We want the strain along [1-100] under uniaxial stress at which Zr2NiPtSn2 (R3m) has a transverse strain of -0.4 %, to within 0.1 %. To find it we run PET-MAD-S 1.6 in UPET 0.3.1 at several settings. Only -3, -1.5, +1.5 and +3 % are available as settings for a run.

Our first setting is -3 %. It gives 1.0 %.

The value so far is too high. Since a crystal that is stretched in one direction usually shrinks across it, the next setting to try is -1.5 %, which gives 0.5 %.

From the last two runs, a straight line predicts the target at roughly +1.2 %. The nearest setting on offer is +1.5 %. It yields -0.4 %.

The result lies within the tolerance, and we stop the search at this point.